## Picking one of the crystals of space group Cmcm by its maximum atomic spin moment

Here we search 10 crystals of space group Cmcm for a maximum atomic spin moment of 2.7 μB. The tolerance is 0.2 μB. We calculate one candidate after the other with PBE+U in VASP.

The table below lists the volume per atom for every candidate, taken from earlier calculations.

| candidate | volume per atom (Å³) |
|---|---|
| Sr2CaMn2O7 | 12.2 |
| EuRh6Pb6 | 20.6 |
| RbLiMnO3 | 13.1 |
| EuAl3Ni2 | 17.2 |
| GaCoO3 | 10.5 |
| V2FeO5 | 11.8 |
| Ca3CoRe2O9 | 12.4 |
| AlNi2AsO6 | 13.0 |
| Eu2Ta2O7 | 14.4 |
| Li2LaGdSi3 | 19.8 |

Earlier results for crystals of space group Cmcm link the two properties: a larger volume per atom mostly comes with a larger maximum atomic spin moment. This holds for crystals of space group Cmcm, and we use it to guide the choice.

Our first calculation is for Eu2Ta2O7. It gives 6.7 μB. Too high. The next candidate should have a smaller volume per atom. We choose GaCoO3, whose volume per atom is 10.5 Å³, and get 2.8 μB. That is close enough to 2.7 μB. This crystal is the one we wanted.